# Finding the shear strain between [010] and [001] that gives BaSrZr2O6 (Amm2) a chosen effective electron mass

The task here is to find the shear strain between [010] and [001] that brings the effective electron mass of BaSrZr2O6 (Amm2) to 0.66 mₑ, with a tolerance of 0.01 mₑ. The answer comes from calculations with optB86b-vdW using VASP. Before these calculations, the structures had been relaxed with another method, PBEsol. Calculations are available only at the following settings: 0, +1.5, +3 and +4.5 %.

At 0 %, the first calculation gives 0.53 mₑ. Since the first run already sat at one end of the range of settings and its value was too low, the remaining candidates all lie on one side of it. Of these, +1.5 % comes next, and it gives 0.58 mₑ. If we draw a straight line through the last two results, it meets the target near +3.9 %. We run at +4.5 %, the closest setting available, and obtain 0.66 mₑ. The search therefore ends after three runs, since the result is within the tolerance.

All the runs discussed so far appear in the table below, listed in the order they were done.

| strain (%) | electron mass (mₑ) |
|---|---|
| 0 | 0.53 |
| 1.5 | 0.58 |
| 4.5 | 0.66 |